To find a maximum zone-centre phonon frequency without LO shift of 341.45 cm⁻¹, within 20.00 cm⁻¹, among 12 crystals that contain antimony, we evaluate the candidates one at a time with PET-OMAD-S in UPET.

For every candidate, the mean atomic mass is available beforehand and appears in the table below.

```
candidate          mean atomic mass (u)
GaBSb2 (P-4m2)                    81.01
Al3GaSb4 (Pm)                     79.71
Ga3InSb3N (R3m)                   87.91
AuSb2 (fluorite)                 146.83
AlGaIn2Sb4 (P3m1)                101.67
Y4Sb2AsP (P2/m)                   88.13
Ag3AuBi3Sb (Pmm2)                158.66
AlIn5Sb4As2 (Cm)                 103.16
TaAl2SbO8 (P2)                    40.39
SrAl2InSb (P3m1)                  75.63
Sb4Te3Se3 (C2)                   110.68
GaSb2P3 (I-4m2)                   67.69
```

Earlier results for crystals that contain antimony show that those with a higher mean atomic mass mostly have a lower maximum zone-centre phonon frequency without LO shift, and this guides the choice of the next candidate.

1. For the first candidate, AlIn5Sb4As2, the calculation gives 298.01 cm⁻¹.
2. That is too low, so the next candidate has a lower mean atomic mass: Y4Sb2AsP, at 88.13 u. It gives 255.71 cm⁻¹.
3. The result for Y4Sb2AsP moves away from the target, against the rule of thumb, so the mean atomic mass is not all that matters. The search goes on. Since the value is too low, the search moves to SrAl2InSb, whose mean atomic mass is lower at 75.63 u. Its result is 276.31 cm⁻¹.
4. The result falls short of the target. We turn to a crystal with a lower mean atomic mass, GaSb2P3 with 67.69 u, and obtain 346.12 cm⁻¹.

This crystal is the one the search looks for, so the search ends.